# Share of Te replaced by S needed to reach a target density for GeSnSb4Te8 (Cm)

Sought here is the share of Te replaced by S that gives GeSnSb4Te8 (Cm) a density of 6.0 g/cm³ within 0.1 g/cm³. The values come from LDA in CP2K 2026.2. Sampling is restricted to 0, 37.5, 50 and 75 %, with nothing in between.

A first calculation at 50 % returns 5.8 g/cm³. One point cannot show which way raises the value, so a second run is made at 0 %: 6.6 g/cm³. From the last two results, a straight line suggests roughly 37 %. The nearest choice is 37.5 %, which gives 6.0 g/cm³. After three runs, 37.5 % gives 6.0 g/cm³, which meets the target of 6.0 g/cm³.